## Finding the strain along a shortest lattice vector under uniaxial stress that gives CrCoS2Br2 (single layer) a chosen film height

PBEsol calculations in SIESTA 5.4.2 are used to find the strain along a shortest lattice vector under uniaxial stress at which the film height of CrCoS2Br2 (single layer) equals 5.734 Å to within 0.005 Å. Runs are available at -2, -1, 0, +1 and +2 % and at no other settings.

The first run, at 0 %, gives 5.762 Å.

This is too high. With a single run we cannot tell which direction to move, so a second run is made at -2 %. It gives 5.818 Å.

The linear estimate from the last two runs is about +1.0 %. The nearest setting we can use is +1 %, and it gives 5.736 Å.

This is within the tolerance, so the search is complete.